I am looking for a crystal among 10 crystals that contain titanium whose shear modulus is 121.9 GPa, give or take 3.0 GPa. Each candidate is calculated separately with PET-OMAD-S in UPET. I collected the formation energy of the candidates from earlier calculations in the following table.

\begin{tabular}{lr}
\hline
candidate & formation energy (eV/atom) \\
\hline
Ti5AlSb2 (I4/mcm) & -0.55 \\
Hf2TiNbN4 (Pmn2\_1) & -1.75 \\
ZrHf2Ti2N5 (Imm2) & -1.92 \\
ZrHf3Ti2N6 (Pm) & -1.93 \\
Ti5Se3S (Cm) & -1.22 \\
Ti3V3Al2C4 (P3m1) & -0.73 \\
HfTiTa2Si8 (Pm) & -0.54 \\
TiSi2 (Cmcm) & -0.67 \\
TiTaNb2C2 (P3m1) & -0.62 \\
Ti3WN4 (P-3m1) & -1.38 \\
\hline
\end{tabular}

Earlier results for crystals that contain titanium show that those with a higher formation energy mostly have a lower shear modulus. This relation guides the choice among the candidates.

For ZrHf2Ti2N5, the first candidate, I get 141.7 GPa. The value lies above the target, which points to a higher formation energy. The next candidate is Hf2TiNbN4, with −1.75 eV/atom, and it yields 141.8 GPa. The result for Hf2TiNbN4 moved away from the target, against the rule of thumb, so formation energy is not the only factor. I continue the search. Since the result is above the target, I picked a crystal with a higher formation energy: Ti3WN4, at −1.38 eV/atom. It gives 173.0 GPa. The rule of thumb fails for Ti3WN4, whose result is further from the target. I note that formation energy is not decisive and go on. Since the result is above the target, I picked a crystal with a higher formation energy: TiSi2, at −0.67 eV/atom. It gives 99.3 GPa. A linear estimate from the last two results points to a formation energy near −0.89 eV/atom. The closest remaining crystal is Ti3V3Al2C4, at −0.73 eV/atom, which gives 123.2 GPa. That matches the target of 121.9 GPa, and the search ends after five runs.